To find the strain along [010] under uniaxial stress at which ZnCdCuTe3 (Imm2) has a volume per atom of 28.56 Å³ (within 0.01 Å³), I ran a series of PBEsol calculations in VASP 6.6.1. Runs are possible at -0.5, 0, +0.5 and +1 % and at no other settings.

At −0.5 %, the calculation gives 28.48 Å³. At this point the result is too low. It is known that stretching a crystal usually gives it more volume, so the search moves to 0 %. This gives 28.52 Å³. Drawing a straight line through the two most recent points puts the target near +0.50 %, so the next run is at +0.5 %, the closest setting available, and it yields 28.56 Å³. This lies within the tolerance, so the search ends here.